Target: a bulk modulus of 31.1 GPa, within 0.8 GPa. Candidates: 9 crystals that contain iodine. Method: PET-OMAD-S in UPET, one candidate per run. Known values of the mean nearest-neighbour distance, from previous calculations, for all candidates:

| candidate | structure | mean nearest-neighbour distance (Å) |
|---|---|---|
| Ca2AsI | R-3m | 3.000 |
| Li4H3I | Pm-3m | 2.504 |
| CsRb3I4 | Pm-3m | 3.696 |
| SrI2 | fluorite | 3.422 |
| CsSnI2Cl | P4/mmm | 3.145 |
| CsNa3I4 | Pm-3m | 3.455 |
| CsK3I4 | Pm-3m | 3.609 |
| Na3As2PI2 | Fmm2 | 2.734 |
| Rb3I2Br | P4/mmm | 3.672 |

The choice of the next candidate follows a trend from earlier results for crystals that contain iodine: where the mean nearest-neighbour distance is larger, the bulk modulus is mostly lower.

The search starts with CsRb3I4, which gives 9.2 GPa.

The value is too low. The candidate Li4H3I has a smaller mean nearest-neighbour distance, 2.504 Å, and its result is 30.9 GPa.

With this result inside the tolerance, the crystal is identified and the search is complete after two runs.